Finding the right effective electron mass among crystals of space group R3

We search 13 crystals of space group R3 for an effective electron mass of 0.313 mₑ, within 0.020 mₑ, calculating one candidate after another with GLLB-SC as implemented in GPAW 26.7.0. The geometries were taken from an earlier relaxation carried out with PBEsol.

The band gap of every candidate is already known from earlier calculations. The table below collects these values.

```
candidate	band gap (eV)
Ga3InO6	4.231
Sc2GaInO6	6.411
ZnCdSi2S6	2.807
Zn3TeS2	2.014
ScAlGa2O6	6.889
ScAl2GaO6	7.736
Cd6TeSeS4	1.798
B6PN5	5.507
Al2Te3	1.747
Ca3Ga3Ge2SnH3	0.987
Si3Ge3N8	4.833
Li2NbBiO6	3.256
Nb2PbO6	4.778
```

Earlier results for crystals of space group R3 show that those with a larger band gap mostly have a larger effective electron mass, which helps guide the choice here.

We begin with Si3Ge3N8, whose effective electron mass comes out as 0.344 mₑ. The last result is too high, which points to a crystal with a smaller band gap. For Nb2PbO6, with 4.778 eV, we get 4.498 mₑ. Here the trend fails: Nb2PbO6 lands further from the target, so factors other than the band gap must play a part. The search goes on. Since the result is above the target, the next candidate should have a smaller band gap. We pick Ca3Ga3Ge2SnH3 (0.987 eV), which gives 0.211 mₑ. From a linear estimate based on the last two results, the target lies at a band gap of about 1.077 eV. Among those left, Al2Te3 is nearest (1.747 eV) and gives 0.314 mₑ. It therefore matches the target of 0.313 mₑ, and the search is complete.